The question is which strain along [1-100] under uniaxial stress brings the volume per atom of SiGe3O8 (R-3) to 8.657 Å³, within 0.007 Å³. Calculations with MACE-MPA-0 in MACE answer it. The set of possible settings is limited to -1.6, -0.8, 0, +0.8 and +1.6 %.

Starting at 0 % yields 8.643 Å³. So far the result is too low. Since stretching a crystal usually gives it more volume, the next setting is +0.8 %. It gave 8.678 Å³. No available setting hits 8.657 Å³ within the tolerance. The target lies between the results for 0 % and +0.8 %. The closest is 0 %, with 8.643 Å³. Interpolating linearly between 0 % and +0.8 % gives about +0.32 %.